Target transverse strain of TaNbP2 (Pmm2): search over strain along [010] under uniaxial stress

For TaNbP2 (Pmm2), the strain along [010] under uniaxial stress is varied until the transverse strain is -0.453 % within 0.060 %. All runs use PBEsol in VASP. The available settings are limited to -2, -1, +1 and +2 %.

A first run at -2 % yields 0.680 %.

The value so far is too high. Since a crystal that is stretched in one direction usually shrinks across it, the next run uses -1 %, which gives 0.334 %.

A linear estimate through the last two results gives about +1.3 %. Nearest available is +1 %: -0.319 %.

Not far enough yet. A run further on, at +2 %, yields -0.629 %.

No setting meets the tolerance. The target of -0.453 % lies between the results for the neighbouring settings +1 % and +2 %, but neither is close enough. The closer is +1 %, with -0.319 %. A straight line between the two reaches the target at about +1.4 %.